Using PBE in Quantum ESPRESSO 7.5, we look for the pressure that gives ScVSbP (P6_3mc) a lattice parameter a of 3.581 Å, within 0.009 Å. We are restricted to the settings 0, 5, 10, 15 and 20 GPa, since these are the only ones for which calculations can be run.

A first calculation at 0 GPa yields 3.633 Å. The value so far is too high. Since pressure usually shortens the lattice parameters, the next setting lies on the side that corrects this, and it is 10 GPa. It gives 3.528 Å. A linear estimate from the last two runs places the target near 5.0 GPa. We take the nearest available setting, 5 GPa, and obtain 3.576 Å. That is within the tolerance, and the search stops here.